### AlGa2As3 (Imm2): biaxial strain in the (001) plane required for a specified mean nearest-neighbour distance

The mean nearest-neighbour distance of AlGa2As3 (Imm2) depends on the biaxial strain in the (001) plane, and PBEsol runs in GPAW are used to find where it reaches 2.4652 Å, within 0.0020 Å. The workflow accepts -2, -1, 0, +1 and +2 % as settings and no others.

The search starts at 0 %, where the result is 2.4607 Å.

The current value is too low. Since stretching a crystal usually moves its atoms apart, the next run uses +1 %, which gives 2.4689 Å.

Between 0 % and +1 % the result passes the target of 2.4652 Å, but both values stay outside the tolerance and no further setting is available. The best result is 2.4689 Å, at +1 %. A straight line through the two results reaches the target at about +0.5 %.